Task: among 11 sheets that contain tellurium, find one with a minimum direct gap of 0.56 eV (tolerance 0.04 eV). Method: rev-vdW-DF2, in Quantum ESPRESSO 7.5, one candidate per run. Earlier calculations give the following values of mean nearest-neighbour distance for the candidates.

```json
[
  {"candidate": "Mo2Te3Se", "form": "single layer", "mean nearest-neighbour distance (Å)": 2.64},
  {"candidate": "WTeSe", "form": "4 layers", "mean nearest-neighbour distance (Å)": 2.62},
  {"candidate": "PtTeSe", "form": "single layer", "mean nearest-neighbour distance (Å)": 2.62},
  {"candidate": "ScGeBiTe4", "form": "single layer", "mean nearest-neighbour distance (Å)": 2.96},
  {"candidate": "InSnBiTe4", "form": "single layer", "mean nearest-neighbour distance (Å)": 3.05},
  {"candidate": "ScGeSbTe4", "form": "single layer", "mean nearest-neighbour distance (Å)": 2.93},
  {"candidate": "GeSb2Te4", "form": "2 layers", "mean nearest-neighbour distance (Å)": 2.98},
  {"candidate": "Bi2Te3", "form": "2 layers", "mean nearest-neighbour distance (Å)": 3.12},
  {"candidate": "Sc2GeTe2Se2", "form": "single layer", "mean nearest-neighbour distance (Å)": 2.72},
  {"candidate": "MoTeSe", "form": "parallel, Te over a hollow", "mean nearest-neighbour distance (Å)": 2.61},
  {"candidate": "AlTe", "form": "2 layers", "mean nearest-neighbour distance (Å)": 2.62}
]
```

Trend for sheets that contain tellurium from earlier results: larger mean nearest-neighbour distance, mostly smaller minimum direct gap. The candidates are chosen accordingly.

For ScGeBiTe4, the first candidate, the minimum direct gap is 0.92 eV.

Since the last result is too high, the next candidate has a larger mean nearest-neighbour distance: Bi2Te3, at 3.12 Å, giving 0.58 eV.

This crystal is the one sought, and the search ends.